## Finding the share of Te replaced by S at which Zn4Te3Se (P-43m) reaches a target mean nearest-neighbour distance

Question: at which share of Te replaced by S does the mean nearest-neighbour distance of Zn4Te3Se (P-43m) reach 2.532 Å, within 0.010 Å? Calculations with PBEsol in VASP 6.6.1 answer it. Runs are possible only at 0, 33.3, 66.7 and 100 %.

Starting at 100 %, the calculation returns 2.341 Å. The first run uses the setting at one end of the range and gives a value that is too low. Only settings on one side remain, so 66.7 % comes next. It gives 2.396 Å. The last step helped but did not go far enough. We push on to 0 %, which gives 2.535 Å. This meets the target of 2.532 Å within the tolerance, and the search stops. Interpolation between the runs gives about 1.4 % for exactly 2.532 Å.